**Adjusting pressure to reach a target change in volume per atom for ScZnAlC2 (P-4m2)**

At which pressure does the change in volume per atom of ScZnAlC2 (P-4m2) come to -2.9 % within 0.2 %? This was determined from a series of PET-OMat-S calculations performed with UPET 0.3.1. Runs are available at 1.5, 3, 4.5 and 6 GPa and at no other settings.

A calculation at 3 GPa gives a value of -2.4 %. The value exceeds the target. To establish the direction of change, we ran a second calculation at 1.5 GPa, which yields -1.2 %. The previous step increased the deviation from the target. The next setting, 6 GPa, lies on the opposite side and gives -4.6 %. The results at 3 GPa and 6 GPa enclose the target. A run at the intermediate setting 4.5 GPa gives -3.5 %. No available setting meets the tolerance. The target, -2.9 %, lies between the results for the neighbouring settings 3 GPa and 4.5 GPa, of which 3 GPa comes closer, at -2.4 %. Interpolating linearly between them places the target at approximately 3.7 GPa.